# Finding the share of Mn replaced by Fe that gives MnCoP (Pnma) a target formation energy

The task is to find the share of Mn replaced by Fe at which MnCoP (Pnma) has a formation energy of -0.6647 eV/atom, to within 0.0030 eV/atom. The calculations use PBEsol in VASP. We can only run the calculation at the following settings: 0, 25, 50, 75 and 100 %.

The first run, at 75 %, gives -0.6726 eV/atom. We are below the target and need a second point to find the direction. At 25 % the result is -0.7051 eV/atom. We went the wrong way, so the next run is at 100 % instead. It gives -0.6588 eV/atom. The settings 75 % and 100 % are neighbours, and -0.6647 eV/atom lies between their results. Since neither is close enough, we report 100 % as the nearest, with -0.6588 eV/atom. A straight line between the two results would give -0.6647 eV/atom at about 89 %.